**Screening crystals of two elements for a specified minimum optical phonon frequency**

Among 11 crystals of two elements, a crystal is sought with a minimum optical phonon frequency of 70.39 cm⁻¹, within a tolerance of 5.00 cm⁻¹. The minimum optical phonon frequency of each candidate is calculated in turn with PBEsol, using VASP. For each candidate, the bulk modulus has been determined in earlier calculations. These values are collected below.

<table>
<tr><th>candidate</th><th>bulk modulus (GPa)</th></tr>
<tr><td>B2Te5 (I4/m)</td><td>28</td></tr>
<tr><td>AlRe3 (Fm-3m)</td><td>321</td></tr>
<tr><td>CsO (P6_3/mmc)</td><td>26</td></tr>
<tr><td>NiMo (P4/mmm)</td><td>262</td></tr>
<tr><td>ThSn3 (Cu3Au type)</td><td>78</td></tr>
<tr><td>GeSe2 (I-42d)</td><td>18</td></tr>
<tr><td>AlNi (C2/m)</td><td>164</td></tr>
<tr><td>MgB2 (P6/mmm)</td><td>153</td></tr>
<tr><td>Si3Pb (P-4m2)</td><td>67</td></tr>
<tr><td>InP (wurtzite)</td><td>67</td></tr>
<tr><td>Cu5Ag (P4/mmm)</td><td>154</td></tr>
</table>

Among crystals of two elements, a higher bulk modulus has in earlier results mostly gone together with a higher minimum optical phonon frequency. The search draws on this tendency.

The first calculation, for CsO, gives a minimum optical phonon frequency of 36.94 cm⁻¹.

To raise the result, the search moves to a higher bulk modulus, selecting Si3Pb (67 GPa). The value obtained is 71.72 cm⁻¹.

Accordingly, this is the crystal that was looked for, and no further candidates need be examined.